Selecting among crystals of space group I-42m that contain sulfur by minimum optical phonon frequency

To find which of 10 crystals of space group I-42m that contain sulfur has a minimum optical phonon frequency of 99 cm⁻¹ within 2 cm⁻¹, candidates are calculated singly with PBEsol in the unnamed code. The table lists the known mean atomic mass of every candidate.

| candidate | mean atomic mass (u) |
|---|---|
| TiZnCu2S4 | 46 |
| LiMg2GaS4 | 32 |
| Cu2HgSnS4 | 72 |
| MgCd3S4 | 61 |
| ZnCd3S4 | 66 |
| Cu3AsS4 | 49 |
| AlAgHg2S4 | 83 |
| ZnCu2PbS4 | 66 |
| Cu2ZnSnS4 | 55 |
| SrLi2SnS4 | 44 |

The choice among crystals of space group I-42m that contain sulfur is guided by earlier results. Within crystals of space group I-42m that contain sulfur, a higher mean atomic mass mostly comes with a lower minimum optical phonon frequency.

1. A first calculation for ZnCu2PbS4 yields 68 cm⁻¹.
2. The result falls short of the target. TiZnCu2S4, whose mean atomic mass is lower at 46 u, follows and gives 70 cm⁻¹.
3. The target lies above this value, so LiMg2GaS4, at a lower mean atomic mass of 32 u, is calculated next: 114 cm⁻¹.
4. The result exceeds the target. SrLi2SnS4, whose mean atomic mass is higher at 44 u, follows and gives 96 cm⁻¹.

Closest result: SrLi2SnS4, with 96 cm⁻¹. According to the results and the search rule, the wanted mean atomic mass lies between 32 u and 44 u. None of the untried candidates has a value there.